**Choosing the biaxial strain in the (0001) plane that gives ZnO (wurtzite) its target volume per atom**

Find the biaxial strain in the (0001) plane that brings the volume per atom of ZnO (wurtzite) to 11.795 Å³ within 0.010 Å³. Calculations use PBEsol in VASP 6.6.1. We may carry out runs at -1, -0.5, 0, +0.5 and +1 % and at no intermediate or additional settings.

At +0.5 % the result is 11.916 Å³. The value so far is too high. Since stretching a crystal usually gives it more volume, the next setting to try is 0 %, which gives 11.859 Å³. Linearly, the target would lie at about −0.56 %. The closest setting available is −0.5 %. It gives 11.800 Å³. That is close enough to the target, so we stop here.